A chosen minimum optical phonon frequency sought among crystals of space group P3m1 that contain phosphorus

Among 12 crystals of space group P3m1 that contain phosphorus, one with a minimum optical phonon frequency of 85.2 cm⁻¹ within 2.0 cm⁻¹ is sought. MACE-MPA-0 calculations in MACE 0.3.16, one candidate at a time.

Below are the bulk moduli of all candidates, as calculated earlier.

| candidate | bulk modulus (GPa) |
|---|---|
| CaZn2AsP | 60 |
| AlIn2Sb2P | 49 |
| GaIn2As2P | 58 |
| In3SbAsP | 49 |
| Ga6As3P2N | 74 |
| B3SbAsP | 145 |
| GaB2As2P | 99 |
| SrZn2AsP | 62 |
| BaZn2AsP | 58 |
| Al2InAsP2 | 78 |
| GaBP2 | 93 |
| AlGa5As5P | 73 |

The search is guided by earlier results for crystals of space group P3m1 that contain phosphorus: where the bulk modulus is higher, the minimum optical phonon frequency is mostly higher as well. The first candidate, GaIn2As2P, gives 47.0 cm⁻¹. Below the target, so a higher bulk modulus is tried next. GaB2As2P, at 99 GPa, gives 84.4 cm⁻¹. Close enough to 85.2 cm⁻¹, so this is the crystal sought.